The aim is to find, among 13 crystals of space group P1, a crystal whose band gap is 7.531 eV within 0.200 eV. Each candidate is calculated in turn with HSE06+D3(BJ) in VASP. The calculations start from structures already relaxed with PBEsol. Each candidate comes with a known mean atomic mass:

```json
[
  {"candidate": "SiGeO4", "mean atomic mass (u)": 27.5},
  {"candidate": "Si2As3PO14", "mean atomic mass (u)": 26.8},
  {"candidate": "ZnCu2SnSe2S2", "mean atomic mass (u)": 66.7},
  {"candidate": "AlGaInAs3", "mean atomic mass (u)": 72.7},
  {"candidate": "Na6AsPSe4S4", "mean atomic mass (u)": 43.0},
  {"candidate": "GeO2", "mean atomic mass (u)": 34.9},
  {"candidate": "Ga4InAs2P3", "mean atomic mass (u)": 63.6},
  {"candidate": "AlGa2In3As6", "mean atomic mass (u)": 80.0},
  {"candidate": "Ga5InAs2P4", "mean atomic mass (u)": 61.4},
  {"candidate": "GaIn5As2P4", "mean atomic mass (u)": 76.5},
  {"candidate": "Al3Ga2InAs6", "mean atomic mass (u)": 65.4},
  {"candidate": "SiO2", "mean atomic mass (u)": 20.0},
  {"candidate": "Si2Bi3PO14", "mean atomic mass (u)": 46.9}
]
```

Earlier results for crystals of space group P1 link mean atomic mass and band gap: where the mean atomic mass is higher, the band gap is mostly smaller. This rule guides the search.

The first calculation, for Ga5InAs2P4, gives 1.824 eV.

Too low, so the search moves to a lower mean atomic mass. SiO2, at 20.0 u, gives 7.547 eV.

This crystal meets the target within the tolerance, which ends the search.